At what share of Ge replaced by Zr is the density of Si3Ge3N8 (Pm) 4.093 g/cm³, to within 0.007 g/cm³? We find out with PBE calculations in VASP. Runs are possible only at 0, 33.3, 66.7 and 100 %.

At 33.3 %, the first result is 4.140 g/cm³. This exceeds the target, but one result cannot say which way to move. A second run at 100 % gives 4.089 g/cm³. The value falls within the tolerance. No further run is needed.